The task is to find, among 9 crystals that contain tellurium, one with a band gap within 0.070 eV of 3.230 eV. Each candidate requires a separate TASK calculation in GPAW. The geometries were taken from a prior relaxation with HSE06. The mean atomic mass of each candidate, known beforehand, is given in the table.

```
candidate   structure  mean atomic mass (u)
SnPbTeSe           Pm                133.12
AlGaTeS2         Pmm2                 57.69
AlAgTe2         I-42d                 97.51
ZnTe           P6_422                 96.49
AlGaTeS2         P4_3                 57.69
AlGaTeS2           Cc                 57.69
AlCd2AgTe4      I-42m                108.76
AlAuTe2         I-42d                119.79
Ga2Te5           I4/m                111.06
```

Among crystals that contain tellurium, a higher mean atomic mass has in earlier results mostly gone with a smaller band gap. The choice of candidates follows this rule.

The first candidate is AlCd2AgTe4, with a band gap of 2.151 eV.

Since the value lies below the target, AlGaTeS2 (Pmm2) is chosen for its lower mean atomic mass of 57.69 u. It yields 3.225 eV.

This crystal is the one sought, and the search ends after two runs.